# Finding the pressure at which LiGa2Ir (Heusler) attains a chosen change in volume per atom

At what pressure does LiGa2Ir (Heusler) reach a change in volume per atom of -5.434 %, within 0.200 %? I addressed this with a series of PBEsol calculations in VASP 6.6.1. Calculations can be carried out only at the following settings: 3, 6, 9 and 12 GPa.

The initial calculation at 6 GPa resulted in -3.804 %.

With the result above the target and no direction yet known, I tried 12 GPa next, which gave -6.951 %.

The last two runs, joined by a straight line, point to about 9.1 GPa. At 9 GPa, the closest available setting, I obtained -5.462 %.

This is close enough to -5.434 % to fall within the tolerance, so no further runs were needed.